### Screening crystals of the Cu3Au type for a target minimum optical phonon frequency

Among 10 crystals of the Cu3Au type, we look for a minimum optical phonon frequency of 87 cm⁻¹, to within 2 cm⁻¹, running r2SCAN in GPAW for one candidate after another.

From earlier calculations, each candidate has a known bulk modulus:

| candidate | bulk modulus (GPa) |
|---|---|
| ZrZn3 | 106.2 |
| YSn3 | 63.7 |
| TaIr3 | 339.0 |
| CuAu3 | 155.6 |
| YPd3 | 137.6 |
| YGa3 | 74.7 |
| LuGa3 | 79.4 |
| LiGa3 | 57.1 |
| YIn3 | 61.9 |
| NaPb3 | 37.4 |

Among crystals of the Cu3Au type, earlier results show that a higher bulk modulus mostly goes with a higher minimum optical phonon frequency, and the choice follows this.

With YSn3 as the starting point, the result is 62 cm⁻¹. Below target, so the search moves to a higher bulk modulus: YPd3 at 137.6 GPa gives 120 cm⁻¹. From the last two results, a straight line points to a bulk modulus near 95.6 GPa. Running ZrZn3, at 106.2 GPa, gives 111 cm⁻¹. With the value too high, YGa3 is tried next for its lower bulk modulus of 74.7 GPa. Result: 88 cm⁻¹. That matches the target of 87 cm⁻¹, so this is the crystal the search was looking for. Total: four runs.